### Matching a wanted lattice parameter a across crystals with the zinc-blende structure that contain selenium

We search 8 crystals with the zinc-blende structure that contain selenium for a lattice parameter a of 6.22 Å, allowing 0.06 Å. One candidate at a time is calculated with PBE in VASP.

Known values of the mean atomic mass for the candidates are listed here.

```
candidate  mean atomic mass (u)
MgSe                      51.64
SnSe                      98.84
PtSe                     137.03
CaSe                      59.52
SeS                       55.52
BSe                       44.89
ZnSe                      72.18
BeSe                      43.99
```

Among crystals with the zinc-blende structure that contain selenium, a higher mean atomic mass mostly goes with a larger lattice parameter a, as earlier results show. The search uses this to pick candidates.

For the first candidate, MgSe, the result is 5.99 Å. The result is too low. With a higher mean atomic mass of 59.52 u, CaSe is next and gives 6.60 Å. The linear estimate from the last two results places the target near a mean atomic mass of 54.61 u. The closest candidate left is SeS (55.52 u), which yields 6.06 Å. Outcome of the search: no crystal found. The guiding rule, applied to the data collected, narrows the mean atomic mass of the wanted crystal to the range from 55.52 u to 59.52 u. No candidate left untried has a mean atomic mass inside it. Closest so far: SeS, at 6.06 Å.